**Finding the biaxial strain in the (0001) plane at which C (R-3m) reaches a set maximum zone-centre phonon frequency without LO shift**

At which biaxial strain in the (0001) plane does the maximum zone-centre phonon frequency without LO shift of C (R-3m) reach 1630.91 cm⁻¹, within 10.00 cm⁻¹? I answer this with rev-vdW-DF2 calculations in VASP 6.6.1. The workflow only runs at a fixed set of settings, so I can choose among -2, -1, 0, +1 and +2 % and no other values.

The first run, at +2 %, gives 1462.18 cm⁻¹. Run one was made at the extreme setting and fell short of the target. With the remaining settings all on one side, +1 % came next. Its result was 1517.75 cm⁻¹. Drawing a straight line through the last two points, I expect the target at about -1.0 %. The run at -1 %, the nearest setting, gives 1633.81 cm⁻¹. This result is close enough to the target of 1630.91 cm⁻¹, and I end the search after three runs.